We want the strain along [100] under uniaxial stress at which WMoSe4 (P2_1/m) has a uniaxial stress of -4.36 GPa. A deviation of up to 0.40 GPa is acceptable. The calculations use PBE+D3(BJ) in GPAW. Runs are available only at -2.4, -1.2, +1.2 and +2.4 %.

We begin at -1.2 %. The result is -2.29 GPa. At this point the value is too high. A known fact helps here: more stretching needs more tensile stress. It points the search toward -2.4 %. The value for -2.4 % is -4.50 GPa. That result is close enough to the target of -4.36 GPa. The search stops here. Exactly -4.36 GPa would correspond to about -2.32 %, interpolated between the runs.